The objective is to find, among 13 crystals of space group R3m, a crystal whose band gap is 2.66 eV within 0.20 eV. Each candidate is calculated separately with r2SCAN+D3(BJ)-ATM in the unnamed plane-wave code. The candidates and their volume per atom, as obtained in earlier calculations, are listed in the table below.

```
candidate,volume per atom (Å³)
CsKNb2O6,13.98
Ba3TaNbO8,17.28
GaInSbAs,28.31
Cd5Te4Se,33.44
Zn5Te4Se,27.02
Al4GaSbAs4,23.76
KClO3,15.76
Ga2O3,10.14
Al2InBP4,19.41
CuHClF,16.90
Al3InBAs5,21.95
GaSbTeSe2,26.08
Hg5Te4Se,33.81
```

For crystals of space group R3m, earlier results indicate that the band gap is mostly smaller where the volume per atom is larger. This trend is used to select the next candidate.

The initial candidate is Al3InBAs5, which gives 0.00 eV. Since the result falls short of the target, the next candidate should have a smaller volume per atom. This is Ga2O3 (10.14 Å³), which gives 2.75 eV. This crystal meets the target of 2.66 eV within the tolerance and is the one sought.